# Finding the strain along [001] under uniaxial stress at which Al (fcc) reaches a chosen volume per atom

The question is at which strain along [001] under uniaxial stress the volume per atom of Al (fcc) reaches 16.960 Å³, to within 0.008 Å³. We answer it by calculation with vdW-DF in SIESTA. It is worth stating the constraint explicitly: the only settings available for runs are -2, -1, 0, +1 and +2 %.

The first run, at 0 %, gives 17.076 Å³. The value so far is too high. Since stretching a crystal usually gives it more volume, the next setting should lie on the side this indicates, and so we take -1 %, which gives 16.984 Å³. The last step went the right way but not far enough, so we go on to -2 %. This gives 16.963 Å³. With this the target of 16.960 Å³ is reached within the tolerance, and the search ends after three runs.